Which of 12 crystals of two elements has a maximum lasting d-shell moment of 2.2 μB, within 0.1 μB? Candidates are calculated one at a time with PBEsol+DMFT in w2dynamics. Crystal structures come from a prior relaxation with PBEsol. The calculations assume a paramagnet at 600 K. The maximum instantaneous d-shell moment of every candidate is known from earlier calculations and is listed below.

```
candidate  structure  max. instantaneous moment of a d shell (μB)
Mn3Sn       P6_3/mmc                                        2.700
Fe5B2           C2/c                                        2.087
MoN        rock salt                                        1.711
CoPt7          Fm-3m                                        2.016
Co2Si       P6_3/mmc                                        1.422
NiTe       NiAs type                                        0.977
Co3Pd2         P-3m1                                        1.775
TiSi2           Fddd                                        1.639
Al2Fe5          R-3m                                        2.533
Co5B2           C2/c                                        1.517
CoCu       CsCl type                                        1.666
CoPb          P6/mmm                                        1.419
```

The choice is guided by earlier results for crystals of two elements: a larger maximum instantaneous d-shell moment there mostly comes with a larger maximum lasting d-shell moment.

Run 1: CoPb, giving 0.3 μB. To raise the result, Al2Fe5 is tried, with a larger maximum instantaneous d-shell moment of 2.533 μB. It gives 2.2 μB. With this crystal the target 2.2 μB is met, and the search ends after two runs.